The pressure is varied until the band gap of MgO (rock salt) comes to 6.12 eV, within 0.03 eV. The runs use rSCAN in Quantum ESPRESSO. The structures come from an earlier relaxation with r2SCAN. Only 0, 3, 6 and 9 GPa are possible as settings for the runs.

The first setting is 0 GPa, and it gives 5.62 eV. The first run used a setting at one end of the range, and its result was too low. Only settings on one side of it remain. The next run uses 3 GPa and gives 5.79 eV. A straight line through the last two runs reaches the target at about 8.8 GPa. The nearest available setting is 9 GPa, which gives 6.12 eV. That meets the target within the tolerance, so the search finishes with three runs.